The task is to find, among 9 films with (0001) faces, one whose surface energy is 1.1 J/m², within 0.1 J/m². Candidates are calculated one after another with AM05 in SIESTA 5.4.2.

For each candidate, the mean nearest-neighbour distance from earlier calculations is listed here.

```
candidate      crystal structure    film  mean nearest-neighbour distance (Å)
La(0001)                P6_3/mmc  21.2 Å                               3.5985
NaBi3(0001)             P6_3/mmc   8.4 Å                               3.4024
Al3Ni2(0001)                R-3m   9.9 Å                               2.4900
Mg2PtSn(0001)           P6_3/mmc  12.6 Å                               2.7235
Zr3Al(0001)             P6_3/mmc  10.0 Å                               2.9702
GeO2(0001)                P3_221   5.7 Å                               1.7208
Ti2O3(0001)                 R-3c   9.3 Å                               1.9282
In2O3(0001)               P3_121   7.4 Å                               2.0882
SiO2(0001)                P3_121  10.9 Å                               1.6103
```

The choice is guided by earlier results for films with (0001) faces, where a larger mean nearest-neighbour distance mostly went along with a lower surface energy.

For Ti2O3(0001), the first crystal calculated, the surface energy is 1.8 J/m². That result is too high, so a crystal with a larger mean nearest-neighbour distance comes next: Mg2PtSn(0001), whose mean nearest-neighbour distance is 2.7235 Å. It gives 1.1 J/m². The value is within the tolerance, so the search ends with this crystal after two runs.